For CrAgTeSe (R3m), the aim is a lattice parameter a of 6.438 Å, within 0.010 Å, and the share of Se replaced by S needed for it is sought through calculations with LDA in Quantum ESPRESSO. Runs could be performed at 0, 33.3, 66.7 and 100 % and at no other settings.

A first calculation at 66.7 % gives 6.354 Å. Since the value is too low and a single run gives no direction, a second one follows at 100 %, yielding 6.274 Å. By a linear estimate from the last two runs, the target lies at about 32 %. At 33.3 %, the nearest setting available, the value is 6.435 Å. Since this is within the tolerance of the target value, the search was complete after three runs.